## Adjustment of biaxial strain in the (11-20) plane to reach the required density of SiC (P3m1)

At which biaxial strain in the (11-20) plane does the density of SiC (P3m1) come to 3.08 g/cm³, within 0.01 g/cm³? HSE06 calculations in the unnamed code were used to find out. The calculations could be set up at -1.5, 0, +1.5 and +3 % and at no other settings.

At 0 %, the initial run yielded 3.24 g/cm³.

It was known that stretching a crystal usually lowers its density. As the current value was too high, the search moved to +1.5 %, which gave 3.16 g/cm³.

A straight line through the last two runs reached the target at about +3.0 %. The nearest available setting was +3 %, which gave 3.08 g/cm³.

This was within the tolerance, and the search ended after three runs.